Which of 12 crystals of space group Pmm2 has a formation energy of -1.0168 eV/atom, within 0.0500 eV/atom? The candidates were calculated one at a time with PBE in GPAW to answer this.

Known values of the mean atomic mass for all candidates are collected in the following table.

\begin{tabular}{lr}
\hline
candidate & mean atomic mass (u) \\
\hline
GaNi6Bi & 79 \\
ZrVMo2Si4 & 56 \\
Fe3Ni4Pd2Pt3 & 100 \\
AlInAsP & 62 \\
In4SbN3 & 78 \\
Ag6SnSb & 111 \\
Cu3Ag3Bi2 & 117 \\
SrCdPCl & 67 \\
MgZn2S3 & 42 \\
GaSbAsP & 74 \\
Ga4As3P & 67 \\
Cd8Te6SeS & 111 \\
\hline
\end{tabular}

For crystals of space group Pmm2, previous results indicate that the formation energy is mostly higher when the mean atomic mass is higher, and the search made use of this. The first calculation, for AlInAsP, gives a formation energy of -0.3872 eV/atom. Being too high, the result leads to MgZn2S3, a candidate with a lower mean atomic mass of 42 u. Its calculation gives -1.0180 eV/atom. This is the crystal that was sought, and the search ends here.